## Searching crystals that contain lead for a given band gap

Which of these 11 crystals that contain lead has a band gap of 2.16 eV, within 0.10 eV? We calculate the band gap one candidate at a time with PW91 in SIESTA.

Here is the formation energy of each candidate, as found in earlier calculations.

```
candidate            formation energy (eV/atom)
ZrSnPb2O6 (R3m)                         -2.0599
Au2PbO4 (I4_1/a)                        -0.5476
Ba2SnPbO6 (P4/mmm)                      -2.0444
GePb (zinc blende)                       0.2386
Si2SnPb5 (P3m1)                          0.3128
Cs3Cd2PbF9 (P-3m1)                      -2.6585
LaTaPb2O6 (R-3)                         -2.4885
Ti2Pb2SO5 (Amm2)                        -2.1889
Sr2TiPbO6 (P4/mmm)                      -2.4354
Cs2Pb2Br3Cl3 (Amm2)                     -1.7465
CaTi2PbSO5 (Amm2)                       -2.5979
```

Earlier results for crystals that contain lead show that those with a higher formation energy mostly have a smaller band gap. We use this to choose the next candidate. The first calculation, for Ti2Pb2SO5, gives a band gap of 1.72 eV. That is too low, so the next pick has a lower formation energy: CaTi2PbSO5, at -2.5979 eV/atom. It gives 1.79 eV. Too low, which points to a lower formation energy. Cs3Cd2PbF9, at -2.6585 eV/atom, gives 3.28 eV. After three runs, the picture is this: the rule points to a formation energy somewhere from -2.6585 eV/atom to -2.5979 eV/atom, and we have no untried candidate inside that range. The nearest result came from CaTi2PbSO5, with 1.79 eV.